**Search over the strain along [010] under uniaxial stress for a target mean nearest-neighbour distance of WMo (C2/m)**

At which strain along [010] under uniaxial stress does the mean nearest-neighbour distance of WMo (C2/m) come to 2.706 Å, within 0.001 Å? This is determined with PBEsol in GPAW. No settings other than 0, +0.5, +1 and +1.5 % were considered in the runs.

The search is started at 0 %, which gives 2.715 Å.

Since the value at the extreme setting was already too high, the search is limited to the settings on one side. +1 % is tried next and gives 2.710 Å.

A linear estimate from the last two runs places the target at about +1.80 %, so the nearest available setting, +1.5 %, is used. It gives 2.706 Å.

This is within the tolerance, and the search is ended.